The aim of this numerical experiment is to find the strain along [111] under uniaxial stress at which the uniaxial stress of Al2Au (antifluorite) reaches 1.015 GPa, within 0.100 GPa, using PBEsol calculations in the unnamed plane-wave code. Runs are available at -1, -0.5, +0.5 and +1 % and at no other setting.

The first run, at +1 %, gives 1.428 GPa. As the current result is too high and more stretching needs more tensile stress, the search continues on the side this indicates, with -0.5 %. That run gives -0.748 GPa.

The linear estimate from the last two runs places the target at roughly +0.72 %, so the next run is made at +0.5 %, the nearest setting available. It gives 0.730 GPa. Since +0.5 % and +1 % are adjacent settings whose results bracket the target of 1.015 GPa, and neither result falls within the tolerance, the search closes without success. The best available choice is +0.5 %, at 0.730 GPa, and the straight line joining the two results meets the target at about +0.70 %.